Calculations with optB88-vdW in CP2K are used to search 9 crystals of space group R3m for one whose maximum zone-centre phonon frequency without LO shift comes to 225.75 cm⁻¹, allowing a deviation of 9.00 cm⁻¹, with one candidate calculated at a time.

As a starting point, the table below collects the volume per atom of each candidate, as obtained in earlier calculations.

```
candidate   volume per atom (Å³)
GeSb2Te2S2                 28.05
BiSbTe2Se                  33.65
TaS2                       19.74
ScZnAsSe                   26.34
NbSe2                      23.03
MoS2                       18.44
GeBiSbTe4                  34.01
Al2SbAs                    26.83
AlInAsP                    25.04
```

The choice of candidates is guided by earlier results for crystals of space group R3m, in which the maximum zone-centre phonon frequency without LO shift is mostly lower where the volume per atom is larger. Starting with ScZnAsSe, the calculation gives a maximum zone-centre phonon frequency without LO shift of 268.48 cm⁻¹. The result is too high, so a candidate with a larger volume per atom is needed, and GeSb2Te2S2, at 28.05 Å³, gives 227.11 cm⁻¹. This crystal is therefore the one that was sought, and the search ends here.